Biaxial strain in the (001) plane as a route to a target density in Fe5Co2 (Fmmm)

Which biaxial strain in the (001) plane gives Fe5Co2 (Fmmm) a density of 8.07 g/cm³, within 0.03 g/cm³, is determined here by calculations with PBE in the unnamed plane-wave code. Runs could be performed at -2.4, -1.2, 0, +1.2 and +2.4 % and at no other settings.

Starting at +2.4 %, the value obtained is 7.96 g/cm³. Here the value was too low, and stretching a crystal usually lowers its density. The next setting chosen on that basis was +1.2 %, giving 8.07 g/cm³. The result falls within the tolerance, which concluded the search.